We search 8 crystals that contain lutetium for a maximum zone-centre phonon frequency without LO shift of 536.2 cm⁻¹ within 20.0 cm⁻¹, calculating each candidate separately with SevenNet-l3i5 in SevenNet. The following table lists the mean nearest-neighbour distance for each candidate, taken from earlier calculations.

<table>
<tr><th>candidate</th><th>mean nearest-neighbour distance (Å)</th></tr>
<tr><td>LuGa2InO6 (P-3m1)</td><td>2.01</td></tr>
<tr><td>Ba2LuAg3O6 (P4/mmm)</td><td>2.24</td></tr>
<tr><td>LuNiBi (half-Heusler)</td><td>2.77</td></tr>
<tr><td>LuYAl2O6 (R32)</td><td>1.97</td></tr>
<tr><td>LuCrO3 (Pnma)</td><td>2.05</td></tr>
<tr><td>Cs2LiLuCl6 (R-3m)</td><td>2.81</td></tr>
<tr><td>LuAl2InO6 (P4/mmm)</td><td>1.99</td></tr>
<tr><td>Lu2YAlN4 (R3m)</td><td>2.30</td></tr>
</table>

The search draws on a trend from earlier results: crystals that contain lutetium with a larger mean nearest-neighbour distance mostly have a lower maximum zone-centre phonon frequency without LO shift.

1. We start with LuYAl2O6, whose maximum zone-centre phonon frequency without LO shift comes out as 734.8 cm⁻¹.
2. Too high, so we choose Lu2YAlN4, whose mean nearest-neighbour distance is larger at 2.30 Å. Its result is 635.7 cm⁻¹.
3. Since the value is too high, we move to a larger mean nearest-neighbour distance and calculate LuNiBi (2.77 Å), which yields 165.1 cm⁻¹.

After three runs, the search stops with no crystal found. The results and the search rule place the mean nearest-neighbour distance of the wanted crystal between 2.30 Å and 2.77 Å. No untried candidate lies in this interval. The nearest value comes from Lu2YAlN4, with 635.7 cm⁻¹.